The task was to find the pressure at which the lattice parameter b of AlInSbP (Pmm2) reached 4.268 Å, within 0.002 Å. This was answered with calculations using PBEsol in VASP. Only the settings 0, 0.5, 1 and 2 GPa were accessible to the calculations.

The first run, at 2 GPa, gave 4.230 Å. The value at that point was too low. Since pressure usually shortens the lattice parameters, the next run used 1 GPa, which gave 4.250 Å.

The last two runs, joined by a straight line, pointed to about 0.10 GPa. The next run was therefore made at 0 GPa, the nearest available setting, and gave 4.272 Å. With the target lying between the runs at 0 GPa and 1 GPa, the next setting was 0.5 GPa. The result was 4.261 Å. The search ended without a match. Between 0 GPa and 0.5 GPa, which are neighbours among the available settings, the result crossed 4.268 Å, yet neither value was close enough. Of the two, 0 GPa was closer with 4.272 Å. Interpolating linearly gave an estimate of about 0.18 GPa.